For YGa2InO6 (P-3m1), I want the biaxial strain in the (0001) plane that puts the minimum direct gap at 2.975 eV, within 0.010 eV. The runs use LAK in VASP. The calculations start from structures previously relaxed with PBEsol. I can give results for -3, -1.5, 0, +1.5 and +3 % only, since these are the settings at which runs are possible.

Starting at −3 %, I get 3.280 eV. At the extreme setting used first, the computed value is too high. The remaining settings lie on a single side, and 0 % is taken next. It gives 3.078 eV. A linear estimate from the last two runs puts the target near +1.5 %, so I run at +1.5 %, the closest available setting. It gives 3.004 eV. Still short of the target, though on the right track, I continue to +3 % and obtain 2.952 eV. The search ends without a match. The target, 2.975 eV, falls between the results for the neighbouring settings +1.5 % and +3 %, and neither result is within the tolerance. My best run is +3 %, with 2.952 eV. A linear estimate between the two gives about +2.3 %.

The table below lists all runs described above, in the order I made them.

| strain (%) | minimum direct gap (eV) |
|---|---|
| −3 | 3.280 |
| 0 | 3.078 |
| 1.5 | 3.004 |
| 3 | 2.952 |